### Selection among crystals of space group P3m1 by elastic constant C33

The task is to find, among 12 crystals of space group P3m1, one with an elastic constant C33 of 410 GPa ± 10 GPa. The candidates are calculated one after another with optB88-vdW in SIESTA.

The volume per atom of each candidate is known from earlier calculations and is listed below.

```
candidate,volume per atom (Å³)
ZrSeS,24.44
YScAlN3,11.61
ZnBeS2,17.38
YAlN2,14.47
In2SbP,31.73
CdHgS2,26.80
ZnBeTeSe,23.17
HfSeS,23.97
Zn6Te2Se3S,24.57
ScAlInN3,11.13
Cd3HgSeS3,27.18
Ga3InSe2S2,25.50
```

For crystals of space group P3m1, earlier results suggest that a larger volume per atom usually comes with a lower elastic constant C33, so the choice follows that trend. For HfSeS, chosen first, the result is 45 GPa. The result is below the target. The next candidate should have a smaller volume per atom, and ScAlInN3 (volume per atom 11.13 Å³) gives 412 GPa. Its result lies within the tolerance, so this is the crystal that was looked for.